The aim is to find the pressure at which TiCu (P4/nmm) has a lattice parameter a of 3.06 Å, to within 0.01 Å. Calculations use PET-OMAD-S in UPET. Calculations can be done at 0, 3, 6 and 12 GPa only.

We start at 6 GPa. The result is 3.04 Å. So far the value is too low. We know that pressure usually shortens the lattice parameters. The search therefore moves to 0 GPa and obtains 3.08 Å. A linear estimate from the last two runs puts the target near 3.0 GPa. We run at 3 GPa, the closest setting, and get 3.06 Å. This value is within the tolerance of the target. The search took three runs in total.